## Search among crystals of the NiAs type for a crystal with a set mean nearest-neighbour distance

The question addressed is which of 11 crystals of the NiAs type has a mean nearest-neighbour distance of 2.0662 Å, within 0.0300 Å. The mean nearest-neighbour distance is calculated one candidate at a time with LAK in VASP.

Each candidate is listed below with its mean atomic mass, which was known beforehand.

| candidate | mean atomic mass (u) |
|---|---|
| AlP | 29.0 |
| TaC | 96.5 |
| NiB | 34.8 |
| GaN | 41.9 |
| MoN | 55.0 |
| PtSb | 158.4 |
| RhB | 56.9 |
| ZrN | 52.6 |
| ZrTe | 109.4 |
| NiSb | 90.2 |
| VN | 32.5 |

In choosing candidates, use is made of earlier results for crystals of the NiAs type, in which a larger mean nearest-neighbour distance was mostly found where the mean atomic mass was higher.

A first calculation was made for PtSb, giving 2.8178 Å. Since the result was too high, RhB was chosen next for its lower mean atomic mass of 56.9 u. A value of 2.1578 Å was obtained. The linear estimate based on the last two results is a mean atomic mass of about 42.8 u. Since GaN, with 41.9 u, comes nearest among the remaining candidates, it was chosen, and 2.1403 Å was found. That is too high, so the next candidate should have a lower mean atomic mass: VN, with a mean atomic mass of 32.5 u. It gives 2.0671 Å. The target of 2.0662 Å is met by this crystal, so the search is ended here.